Here we search 12 crystals of space group Im-3 that contain antimony for a density of 8.106 g/cm³, to within 0.040 g/cm³. Each candidate is calculated in turn with PET-OMat-S, using UPET.

The mean atomic mass of each candidate is already known and is listed below.

\begin{tabular}{lr}
\hline
candidate & mean atomic mass (u) \\
\hline
SrFe4Sb12 & 104.2 \\
IrSb3 & 139.4 \\
NaCo4Sb12 & 101.2 \\
CaFe4Sb12 & 101.4 \\
CeRu4Sb12 & 118.0 \\
NaFe4Sb12 & 100.4 \\
BaFe4Sb12 & 107.2 \\
NaNi4Sb12 & 101.1 \\
NiSb3 & 106.0 \\
CaRu4Sb12 & 112.1 \\
EuRu4Sb12 & 118.7 \\
CaCu4Sb12 & 103.3 \\
\hline
\end{tabular}

For crystals of space group Im-3 that contain antimony, earlier data suggest the mean atomic mass and the density mostly rise together: a higher mean atomic mass usually means a higher density. This steers the search.

1. We start with BaFe4Sb12. Its density comes out at 7.686 g/cm³.
2. That is too low, so a crystal with a higher mean atomic mass is next: CeRu4Sb12, whose mean atomic mass is 118.0 u. It gives 8.079 g/cm³.

This crystal meets the target, so the search is done.